Using Quantum ESPRESSO 7.5 with PBEsol, runs at several settings were made to find the thickness of a film with (110) faces at which the band gap of GaAlN2 (P4/mmm) is 0.429 eV, within 0.020 eV. Only the settings 6.2, 10.3, 14.5 and 18.6 Å were available for the runs.

At 14.5 Å, the first calculation gives 0.737 eV.

As the value so far is too high and one run gives no direction, a second calculation at 10.3 Å was carried out, with the result 0.667 eV.

Since the last change moved the value the right way but not far enough, I went further to 6.2 Å, where the result is 0.433 eV.

This is close enough to the target of 0.429 eV, so the search ended after three runs.